Target: a volume per atom of 14.318 Å³ for BaSrHf2O6 (P4/mmm), within 0.010 Å³. Setting varied: strain along [010] under uniaxial stress. Method: PBE+D3(BJ)-ATM in the unnamed code. For this question, the choice is limited to -2, -1, 0, +1 and +2 %, since those are the only settings at which runs are possible.

Run 1 is at 0 % and yields 14.382 Å³. The current value is too high, and stretching a crystal usually gives it more volume. This points to −1 % as the next setting. The run gives 14.313 Å³.

That result is close enough to the target, and the search ends. An interpolation between the runs places an exact 14.318 Å³ at about −0.93 %.